For MgS (rock salt), we want the pressure that gives a volume per atom of 16.0 Å³ within 0.1 Å³. Calculations with PBEsol+D3(BJ)-ATM in the unnamed plane-wave code settle this. Only the settings 0, 2.5, 5 and 10 GPa are available for runs.

We start at 0 GPa and obtain 16.9 Å³. Our value is too high. It is known that pressure lowers the volume per atom. Following that, we try 2.5 GPa and obtain 16.4 Å³. A straight line through the two latest results hits the target at about 4.5 GPa. The closest setting is 5 GPa, with a result of 16.0 Å³. This is within the tolerance, so the search ends here.